Question: at which biaxial strain in the (11-20) plane does the volume per atom of ZrBeSi (P6_3/mmc) come to 13.78 Å³, within 0.03 Å³? I answer it with LDA calculations in VASP 6.6.1. The available settings are -3, -2, -1 and 0 %, and nothing in between.

I start at 0 %. It gives 14.00 Å³.
The value so far is too high. Since stretching a crystal usually gives it more volume, I moved to −2 %, which gave 13.56 Å³.
The last two points, joined by a straight line, put the target near −1.0 %. Closest available: −1 %. It gives 13.78 Å³.
This is close enough to 13.78 Å³. The search ends after three runs.